Adjusting biaxial strain in the (001) plane in LiHO (P4/nmm) until the volume per atom matches the target

I am searching for the biaxial strain in the (001) plane that brings the volume per atom of LiHO (P4/nmm) to 7.77 Å³, within 0.02 Å³. Each run is an LDA calculation in Quantum ESPRESSO. The settings open to me are -2, -1, 0, +1 and +2 %, and nothing else.

Run 1 at 0 %: 7.95 Å³. So far the result is too high. I know that stretching a crystal usually gives it more volume, so the next setting to try was −1 %. It gave 7.87 Å³. The linear estimate from the last two runs is about −2.3 %. I used −2 %, the closest setting, and got 7.78 Å³. That meets the target: −2 % gives 7.78 Å³, after three runs in total.

I list every run so far below, in the order in which it was made.

```
strain (%),volume per atom (Å³)
0,7.95
-1,7.87
-2,7.78
```